Here is our question. At which pressure does the lattice parameter a of Pd8SiGe3 (Pmm2) reach 4.159 Å, within 0.007 Å? We answer it with LDA calculations in SIESTA. Only the following settings can be chosen for a run: 0, 4, 8 and 16 GPa.

Our starting point is 0 GPa. There the calculation gives 4.295 Å.

The current value is too high. Here the physics helps, since pressure usually shortens the lattice parameters. The next setting is therefore 8 GPa. It gives 4.213 Å.

Let us use a straight line through the last two results. It suggests about 13.3 GPa. The closest setting we can run is 16 GPa. The result there is 4.162 Å.

We are done. The run at 16 GPa gives 4.162 Å, close enough to 4.159 Å. In total we needed three runs.

Here are all the runs from this text, one per row, in the order they were made.

| pressure (GPa) | a (Å) |
|---|---|
| 0 | 4.295 |
| 8 | 4.213 |
| 16 | 4.162 |